Using SIESTA with PBEsol+D3, runs at several values of the pressure are made until the volume per atom of AlSb (zinc blende) is within 0.10 Å³ of 26.81 Å³. Runs are available only at the following settings: 0, 2, 4 and 6 GPa.

At 0 GPa, the starting point, the result is 29.21 Å³. The value so far is too high. Since pressure lowers the volume per atom, the next setting to try is 4 GPa, and it gives 27.45 Å³. A linear estimate based on the last two runs suggests 5.5 GPa. Since 6 GPa is the nearest setting available, that is where the next run goes. It gives 26.74 Å³. This result is close enough to the target of 26.81 Å³, and the search stops after three runs.